## Finding the share of N replaced by C at which ScAl2Ga3N6 (Cm) reaches a target lattice parameter c

At which share of N replaced by C does the lattice parameter c of ScAl2Ga3N6 (Cm) come to 7.6127 Å, within 0.0030 Å? This was determined from SevenNet-l3i5+D3(BJ) calculations in SevenNet 0.13.0. Only the settings 0, 5.56, 8.33 and 16.67 % are accessible in the present set of runs.

A first calculation at 8.33 % results in 7.6294 Å. The value exceeds the target, and with a single run the direction is unknown. At 5.56 %, a second calculation gives 7.6220 Å. A straight line through the last two runs reaches the target at about 2.1 %. The nearest available setting, 0 %, gives 7.6116 Å. No further settings were tried, as this value falls within the tolerance. The search thus required three runs.